To find out which pressure brought the band gap of H4C9N2O (C2/m) to 2.660 eV (within 0.020 eV), I did a series of calculations in VASP with HSE06+D3. The set of settings open to calculation was 0, 2, 4 and 6 GPa, and nothing else.

The first run, at 0 GPa, gave 2.873 eV.

The result from the first run, made at an end setting, was too high. Because no setting existed past that end, the search could only continue in one direction, and 4 GPa gave 2.526 eV.

A linear estimate from the previous two points gave about 2.5 GPa. I ran the nearest available setting, 2 GPa, which gave 2.673 eV.

That was within the tolerance of the target, so the search stopped there.

The runs described above, in the order they were made, were as follows:

```
pressure (GPa)  band gap (eV)
0                       2.873
4                       2.526
2                       2.673
```